Candidates: 11 crystals that contain phosphorus. Target density: 4.5 g/cm³, within 0.2 g/cm³. Method: PBE+D3(BJ) in VASP 6.6.1, one candidate at a time.

Each candidate's mean atomic mass is listed below. No calculation is needed for it.

| candidate | structure | mean atomic mass (u) |
|---|---|---|
| Bi2PSe3 | P3m1 | 114 |
| In4SbAs2P | Amm2 | 95 |
| B4PN3 | P-6m2 | 15 |
| Al2GaB3P3N3 | P-62m | 24 |
| SnP | rock salt | 75 |
| GaB3PN3 | Cm | 22 |
| HgPI | R3m | 119 |
| ZrHf3P4I4 | P3m1 | 105 |
| GaBP2 | R3m | 36 |
| TaAgP2Se6 | C2 | 82 |
| AlAgPCl | R3m | 50 |

The choice is guided by earlier results for crystals that contain phosphorus. There, a higher mean atomic mass usually means a higher density.

The opening candidate, Al2GaB3P3N3, yields 2.8 g/cm³. This undershoots. The search turns to AlAgPCl, whose mean atomic mass is higher at 50 u. The result is 4.4 g/cm³. This is the crystal sought. The search ends after two runs.